# Pressure as a control parameter for the mean nearest-neighbour distance of NbSO (Cmmm)

The question addressed here is the pressure needed for the mean nearest-neighbour distance of NbSO (Cmmm) to reach 2.1598 Å within 0.0020 Å. It is answered by PBE calculations run in VASP. Calculations are available only at 0, 3, 6 and 9 GPa.

The first run, at 0 GPa, gives 2.1913 Å. So far the value is too high. It is known that pressure usually brings the atoms closer together. The next run accordingly used 6 GPa and obtained 2.1698 Å. From a linear estimate through the last two points, the target lies at about 8.8 GPa. The next run therefore uses 9 GPa and gives 2.1600 Å. This meets the target 2.1598 Å within the tolerance, and no further run is needed.